## Adjusting strain along [1-100] under uniaxial stress to reach a target volume per atom for AlCuO2 (R-3m)

Goal: a volume per atom of 10.122 Å³ for AlCuO2 (R-3m), within 0.010 Å³, by adjusting the strain along [1-100] under uniaxial stress. All runs use PBEsol in Quantum ESPRESSO. Calculations can be run at 0, +1, +2 and +3 %, but not at values in between or beyond these.

The first run, at 0 %, gives 9.925 Å³. The value so far is too low. Since stretching a crystal usually gives it more volume, I moved to +2 %, which gave 10.056 Å³.

A linear estimate from the last two runs puts the target near +3.0 %, so I run at +3 %, the closest setting available. It gives 10.123 Å³. The value is within the tolerance, which completes the search in three runs.